This memo sets out a search for the strain along [100] under uniaxial stress giving Zn2Al3InO8 (Cm) a band gap of 2.032 eV within 0.006 eV, using PBE calculations in GPAW. Only the settings -1, 0, +1 and +2 % are available for calculation.

The initial run was made at 0 % and gave 2.116 eV. Too high, and the direction is not yet known, so a second point was taken at -1 %, giving 2.154 eV. A straight line through the last two runs reaches the target at about +2.2 %. The nearest available setting is +2 %, which gives 2.033 eV. This is within tolerance of the target, so the search ends after three runs.